We seek the biaxial strain in the (0001) plane at which MoS2 (P6_3/mmc) attains a minimum direct gap of 1.705 eV to within 0.020 eV, determining it through LDA (VWN) calculations in FLEUR. All crystals were first relaxed at the PBE+D3(BJ) level, and these structures were then used throughout. Because runs can be performed only at -1, 0, +1 and +2 %, the discussion that follows is confined to these settings.

The opening run is made at -1 % and returns 1.816 eV. A value that is too high at the very end of the range leaves only the settings on one side to be tried, and the search accordingly moved to +1 %, where the result was 1.590 eV. The last two results, joined by a straight line, point to a setting of about 0.0 %. The nearest one, 0 %, gives 1.699 eV. The result is therefore close enough to the target, and the search concluded after three runs.